**The density of crystals of three elements and the selection of a candidate**

The question here is which of 14 crystals of three elements has a density of 5.20 g/cm³, within 0.30 g/cm³. The density is calculated for one candidate at a time with PBE in GPAW 26.7.0.

The mean atomic mass is already known for every candidate and is listed below.

```
candidate,structure,mean atomic mass (u)
Rb4Br3Cl,Pm-3m,77
TaRuSb,half-Heusler,135
Ta3Nb3Ga4,Amm2,110
TiCu2W,Pmm2,90
Nb4AsP3,Cc,67
KAuF4,I4/mcm,52
Li2HgI4,I-4,103
HfNi2Si2,I4/mmm,70
Co2PdPt,I4/mmm,105
Zr3HfS8,P-42m,59
Cd5Te4Se,C2/m,115
HfCo3B2,P6/mmm,63
HfSi4C5,P3m1,35
Zr2Al3C4,P6_3/mmc,35
```

Within crystals of three elements, earlier results show that the density is mostly higher where the mean atomic mass is higher. This tendency guides the selection.

The first candidate is HfCo3B2, with a density of 10.14 g/cm³. Since the value is too high, a crystal with a lower mean atomic mass is chosen next. This is HfSi4C5, with 35 u, and it gives 5.00 g/cm³. Here the tolerance is met, and this crystal is the one that was looked for.